**Finding a crystal with a set lattice parameter a among crystals of space group P-6m2 that contain nitrogen**

For 12 crystals of space group P-6m2 that contain nitrogen, r2SCAN+rVV10 calculations in the unnamed plane-wave code determine the lattice parameter a one crystal at a time until one matches 3.19 Å within 0.02 Å.

The table below lists the mean atomic mass of each candidate, which is already known.

| candidate | mean atomic mass (u) |
|---|---|
| HfGaN2F | 59.05 |
| Al2BrN | 36.97 |
| Sc5AlN6 | 27.98 |
| ZnSnN2 | 53.03 |
| B2SbN | 39.35 |
| In2BrN | 80.89 |
| Al2IN | 48.72 |
| AlN | 20.49 |
| Ga2NCl | 47.23 |
| B2PN | 16.65 |
| B2AsN | 27.64 |
| ZnSiN2 | 30.37 |

This trend holds for crystals of space group P-6m2 that contain nitrogen in earlier results: as the mean atomic mass gets higher, the lattice parameter a mostly gets larger. It guides which candidate comes next. For HfGaN2F, the first candidate, the calculation yields 3.38 Å. Too high, so we choose Ga2NCl, whose mean atomic mass is lower at 47.23 u. Its result is 3.23 Å. That is too high, so the next candidate has a lower mean atomic mass: B2SbN, at 39.35 u. It gives 3.33 Å. The result for B2SbN moves away from the target, against the rule of thumb, so the mean atomic mass is not all that counts. Since the value is too high, we move to a lower mean atomic mass and calculate B2AsN (27.64 u), which yields 3.03 Å. A linear estimate through the last two results gives a mean atomic mass of about 33.89 u for the target. Al2BrN, at 36.97 u, comes closest among those left and yields 3.18 Å. This crystal reaches the target of 3.19 Å within the tolerance, and the search stops.